Among 10 crystals that contain bismuth, one with a mean nearest-neighbour distance of 2.06 Å, within 0.04 Å, is sought. Calculations use PBE in GPAW 26.7.0, one candidate per run. The table gives the known mean atomic mass of every candidate.

```
candidate,structure,mean atomic mass (u)
Fe2CuAuBi2,P-4m2,131.69
LiBiI4,Imma,120.59
AlFe2BiO6,R3,44.36
NbPb2BiO6,Amm2,81.23
SrCaFe2Bi4,P4mm,134.41
BiSbSe3,Pnma,113.53
YBiO3,P3m1,69.18
AlInBi2,Pmmm,139.94
LuYBiP,R3m,125.96
MnBiO3,R3,62.38
```

Earlier results for crystals that contain bismuth mostly pair a higher mean atomic mass with a larger mean nearest-neighbour distance. The next candidate is chosen on that basis.

1. The first candidate is AlFe2BiO6, with a mean nearest-neighbour distance of 1.99 Å.
2. The value is too low. MnBiO3, whose mean atomic mass is higher at 62.38 u, gives 2.04 Å.

This is close enough to 2.06 Å. The crystal sought has been found after two runs.